The aim is the biaxial strain in the (001) plane that brings the strain normal to the plane of Si4Ge3C (P-43m) to 2.5 % within 0.3 %. The calculations use PET-MAD-S 1.6 in UPET. Calculations are available only at -3, -1.5, +1.5 and +3 %.

We begin at +1.5 %, which gives −1.3 %. The value so far is too low. Since a crystal that is stretched in a plane usually gets thinner across it, the next run used −3 %, which gave 2.6 %.

The target of 2.5 % is thus met within the tolerance, and the search stops here. Between the runs, interpolation gives about −2.88 % for a value of exactly 2.5 %.